### Selection of films with (110) faces by ionisation energy

Which of 9 films with (110) faces has an ionisation energy of 3.5 eV, within 0.1 eV? The ionisation energy is calculated for one candidate at a time with PBEsol in Quantum ESPRESSO. Earlier calculations provide the mean nearest-neighbour distance for every candidate, as shown below.

| candidate | crystal structure | film | mean nearest-neighbour distance (Å) |
|---|---|---|---|
| PbTe(110) | rock salt | 9.1 Å | 3.0419 |
| TiO2(110) | I4_1/amd | 4.0 Å | 1.8231 |
| Si3SO5(110) | – | 11 Å, S at the surface | 1.6560 |
| Ba2LiReO6(110) | Fm-3m | 5.7 Å | 2.0110 |
| Y2Sc3N5(110) | I4/mmm | 9.3 Å | 2.2172 |
| BaS(110) | rock salt | 6.7 Å | 3.0969 |
| ZrO2(110) | I4_1/amd | 8.5 Å | 1.9843 |
| Ge2N2O(110) | Cmc2_1 | 4.9 Å | 1.7595 |
| YScN2(110) | P4/mmm | 4.7 Å | 2.1743 |

In earlier results for films with (110) faces, those with a larger mean nearest-neighbour distance mostly showed a lower ionisation energy. Candidates are chosen with this in mind.

Calculation begins with ZrO2(110), whose ionisation energy is 6.3 eV. The value is too high. PbTe(110) is calculated next, because its mean nearest-neighbour distance of 3.0419 Å is larger. The result is 4.7 eV. To lower the result, BaS(110), with a larger mean nearest-neighbour distance of 3.0969 Å, is calculated next: 3.5 eV. This crystal is therefore the one sought, and the search ends.